Looking through films that contain bismuth for a target ionisation energy

We look for a crystal among 11 films that contain bismuth whose ionisation energy is 3.634 eV, within 0.070 eV. The ionisation energy is calculated with PBE, using VASP, for one candidate after the other.

Earlier calculations give the band gap for every candidate, as shown in the following table.

```
candidate          crystal structure    film  band gap (eV)
Na3Li3Bi2(11-20)               P-6m2  13.0 Å          0.191
Bi2Sb2Te5Se(010)                  Cm   6.4 Å          0.478
AgBiS2(11-20)                   R-3m   4.0 Å          1.416
BiSb2I2Br(100)                  P2_1   8.7 Å          1.201
Bi4AsTe4I(010)                  C2/m   8.7 Å          0.374
SrAuBi(11-20)               P6_3/mmc   9.8 Å          0.323
Ga2BiSb(11-20)                   R3m   8.9 Å          0.277
Ge2BiSbTe5(010)                   Cm   6.2 Å          0.860
BaCd2BiSb(11-20)                P3m1   7.4 Å          0.244
ZnBi2O6(001)                P4_2/mnm   5.0 Å          0.416
Zr2Rh2BiSb(11-20)                R3m   9.0 Å          0.221
```

The choice of candidate is guided by earlier results for films that contain bismuth, in which a larger band gap mostly came with a higher ionisation energy.

The search starts with Ge2BiSbTe5(010), which gives 4.628 eV. That is too high. Moving to a smaller band gap, we take Bi4AsTe4I(010), whose band gap is 0.374 eV. Its result is 4.909 eV. Here the rule of thumb fails: the result for Bi4AsTe4I(010) lies further from the target. Other things besides the band gap matter, and we go on. Since the result is above the target, we look for a smaller band gap. Na3Li3Bi2(11-20), at 0.191 eV, gives 3.629 eV. That is close enough to 3.634 eV, and the search among the crystals is complete.